### Search over biaxial strain in its plane for the target band gap of Hf4Se3S5 (single layer)

At what biaxial strain in its plane does the band gap of Hf4Se3S5 (single layer) reach 1.07 eV, within 0.03 eV? Calculations with RPBE in VASP were used to find out. Be aware that the structures were not relaxed with the same method. The relaxation was done earlier with PBEsol. Bear in mind that we can only look at -2.4, -1.2, 0, +1.2 and +2.4 %, since those are the settings for which runs can be done here.

The first run, at 0 %, gives 0.75 eV. The result lies below the target. To learn which way to move, a second run was made at +1.2 %, and it gives 0.91 eV.

A straight-line estimate through the last two runs lands at about +2.4 %. Since +2.4 % is the nearest available setting, that was run next, giving 1.05 eV. This is within the tolerance of the target, so the search stops here after three runs.

Each run discussed above appears in the table below, in the order it was performed.

\begin{tabular}{lr}
\hline
strain (\%) & band gap (eV) \\
\hline
0 & 0.75 \\
1.2 & 0.91 \\
2.4 & 1.05 \\
\hline
\end{tabular}